The minimum direct gap of W3Se5S (single layer) as a function of biaxial strain in its plane: search for the target value

The biaxial strain in its plane at which the minimum direct gap of W3Se5S (single layer) reaches 1.54 eV within 0.01 eV is sought. It is determined by PBE calculations with CP2K. Only 0, +0.5, +1 and +2 % are supported as settings for new runs.

The calculation at 0 % yields 1.60 eV. With the end of the range already tried and found too high, the remaining settings all lay on one side. Of these, +1 % was chosen next. It gave 1.48 eV.

Linear estimation from the last two runs gives about +0.50 %. The run is made at +0.5 %, the closest available, with the result 1.54 eV. This result lies within the tolerance of the target value, so no further runs were made.